The question is which of 12 crystals that contain zirconium has a volume per atom of 16.517 Å³, within 0.500 Å³. The volume per atom is calculated with LDA in VASP 6.6.1, one candidate at a time.

For each candidate, the table gives the mean atomic mass, which is known in advance.

\begin{tabular}{lr}
\hline
candidate & mean atomic mass (u) \\
\hline
ZrAs2 (Pnma) & 80.4 \\
ZrHf3O8 (C2/m) & 62.9 \\
ZrHf3Se8 (C2/m) & 104.9 \\
ZrSe (NiAs type) & 85.1 \\
Zr3TiSe8 (Pmm2) & 79.4 \\
Zr2TiO6 (Immm) & 36.3 \\
ZrHf2Nb3N6 (P3m1) & 67.6 \\
ZrPtSiGe (Pmm2) & 96.8 \\
Zr3P4 (I-43d) & 56.8 \\
ZrWN (Cm) & 96.4 \\
ZrNbN2 (P3m1) & 53.0 \\
ZrNb4N5 (I4/mmm) & 53.3 \\
\hline
\end{tabular}

For crystals that contain zirconium, earlier calculations indicate that where the mean atomic mass is higher, the volume per atom is mostly larger as well. This trend steers the search.

Starting with ZrHf2Nb3N6, the calculation gives 10.803 Å³.

The value is too low, which points to a higher mean atomic mass. The next choice, ZrWN at 96.4 u, yields 13.324 Å³.

To bring the result up, a crystal with a higher mean atomic mass is needed, and ZrHf3Se8, with a mean atomic mass of 104.9 u, gives 23.697 Å³.

By a linear estimate from the last two results, the target corresponds to a mean atomic mass near 99.0 u. The closest remaining candidate is ZrPtSiGe (96.8 u), which yields 16.437 Å³.

The value is close enough to the target of 16.517 Å³, so the search ends with this crystal.